Matching a set electron affinity within a group of films that contain selenium

Search over 17 films that contain selenium for an electron affinity of 3.05 eV within 0.06 eV. Method: r2SCAN in the unnamed code, one candidate per run. The crystal structures were relaxed beforehand with PBEsol.

The table lists the band gap of every candidate, as known from earlier calculations.

```
candidate           crystal structure    film  band gap (eV)
PbSe(110)                   rock salt  17.5 Å            0.9
InAgSe2(100)                   P4/nmm   7.9 Å            0.2
ZrSe2(100)                     P2_1/c  19.2 Å            0.5
InCuSe2(11-20)                    R3m   8.2 Å            0.5
Zn2SeS(010)                        Cm   9.7 Å            2.7
SnPb4Se5(11-20)                  R-3m   4.3 Å            1.6
GaCuSe2(110)                    I-42d  17.7 Å            1.1
ZnBe2CdTe3Se(010)                  Cm   8.2 Å            2.6
MgCdSeS(11-20)                   P3m1   8.3 Å            2.9
Sn3Te2Se(10-10)                 P-3m1   7.6 Å            0.6
Bi2SeO2(100)                   I4/mmm   3.9 Å            1.9
Pb4TeSe2S(110)                   P4mm   6.1 Å            1.4
GeBi2Te2Se2(10-11)               R-3m   3.6 Å            0.3
Zn4Se3S(11-20)                    R3m   3.9 Å            3.0
Zn5TeSe2S2(010)                  Imm2   8.0 Å            2.0
Mg5Se2S3(010)                      Cm   4.1 Å            3.9
PdSeS(010)                     Pca2_1   5.7 Å            1.0
```

In earlier results for films that contain selenium, band gaps and electron affinities mostly move in opposite directions, a larger band gap going with a smaller electron affinity. This guides the choice. First: PbSe(110), giving 3.85 eV. Too high. Next is Zn5TeSe2S2(010), whose band gap is larger (2.0 eV). Result: 3.42 eV. By a straight line through the last two results, the target lies at a band gap of about 2.9 eV, so MgCdSeS(11-20) (2.9 eV) is next: 3.70 eV. Against the rule of thumb, MgCdSeS(11-20) lands further from the target. Band gap alone does not decide, and the search goes on. To come down, the search turns to a larger band gap: Mg5Se2S3(010) (band gap 3.9 eV) yields 2.96 eV. Too low, hence Zn4Se3S(11-20), with band gap 3.0 eV, which is smaller. It gives 3.06 eV. Zn4Se3S(11-20) gives 3.06 eV and meets the target. Total: five runs.